Which of the crystals of two elements has the wanted minimum direct gap

The aim is to find, among 14 crystals of two elements, one with a minimum direct gap of 6.16 eV, within 0.20 eV. Candidates are calculated one by one with G0W0@PBEsol in VASP. Structures had been relaxed with LDA before these calculations.

Candidates with their known mean atomic mass:

```
candidate    structure  mean atomic mass (u)
RuSi       zinc blende                  64.6
SiO2            P3_121                  20.0
GaP        zinc blende                  50.3
GeO2             Fd-3m                  34.9
AlAs          wurtzite                  51.0
SiGe              R-3m                  50.4
HfO2          I4_1/amd                  70.2
Cu2O             Pn-3m                  47.7
GaP           wurtzite                  50.3
CdSe       zinc blende                  95.7
NiAs2             C2/c                  69.5
SiC             P6_3mc                  20.0
ZrO2          I4_1/amd                  41.1
GeO2            P3_221                  34.9
```

Earlier results for crystals of two elements suggest that a higher mean atomic mass usually comes with a smaller minimum direct gap. The search uses this.

The first candidate is GaP (zinc blende), with a minimum direct gap of 3.00 eV. The last result is too low. A lower mean atomic mass points to SiO2 (20.0 u), which gives 9.34 eV. Too high. Next comes ZrO2, with a higher mean atomic mass of 41.1 u. Result: 6.04 eV. The result lies within the tolerance, so this is the crystal being sought.